This section searches for the share of S replaced by Se at which ZnS (wurtzite) has a density of 4.745 g/cm³, within 0.060 g/cm³. The runs use r2SCAN in the unnamed code. No values are stored for settings other than 0, 16.7, 50, 83.3 and 100 %.

A first calculation at 100 % yields 5.267 g/cm³. A first run at the edge of the range gave a value that was too high. Because settings remain on one side only, 83.3 % is tried next. It gives 5.107 g/cm³. A straight line through the last two runs reaches the target at about 46 %. The nearest available setting is 50 %, which gives 4.754 g/cm³. This is within the tolerance, so the search ends here.